A band gap of 0.971 eV, within 0.100 eV, is looked for among 13 crystals of three elements. Candidates are calculated singly with r2SCAN in GPAW 26.7.0. The calculations were done on structures that had previously been relaxed with PBEsol. Already available for all candidates is the mean atomic mass, as listed below.

| candidate | structure | mean atomic mass (u) |
|---|---|---|
| GaInTe2 | I222 | 109.94 |
| CdCS3 | R-3c | 44.12 |
| LuAgO2 | R-3m | 78.71 |
| Al2SbAs | P-4m2 | 62.66 |
| Na2TiCl6 | Fm-3m | 34.06 |
| HfAlPd2 | Heusler | 104.58 |
| TiNbRu2 | P4/mmm | 85.73 |
| ScGaN2 | R3m | 35.67 |
| MnNiO3 | R-3 | 32.33 |
| Zn5SnS6 | P3m1 | 53.16 |
| Al3GaO6 | R3 | 24.67 |
| CaZn2As2 | P-3m1 | 64.14 |
| TaNbC2 | Ama2 | 74.47 |

Among crystals of three elements, a higher mean atomic mass has mostly been found together with a smaller band gap in earlier results. The choice of the next candidate was guided by this. A first calculation for MnNiO3 yields 1.693 eV. Since the value is too high, a higher mean atomic mass is looked for. CdCS3 (44.12 u) is chosen and gives 0.899 eV. The target of 0.971 eV is met within the tolerance, so this crystal is the one that was looked for.